Calculations with PBEsol in VASP were used to establish the biaxial strain in the (0001) plane at which SiO2 (P3_221) attained a density of 2.53 g/cm³, with a tolerance of 0.01 g/cm³. The grid of settings comprised -1, 0, +1 and +2 % only.

Starting at 0 %, we obtained 2.58 g/cm³. Because stretching a crystal usually lowers its density, and the result up to that point was too high, +2 % was chosen next. It gave 2.48 g/cm³. From the last two points, a linear estimate put the target at roughly +1.0 %. The closest setting, +1 %, was used next and gave 2.53 g/cm³. With this result inside the tolerance, the search ended.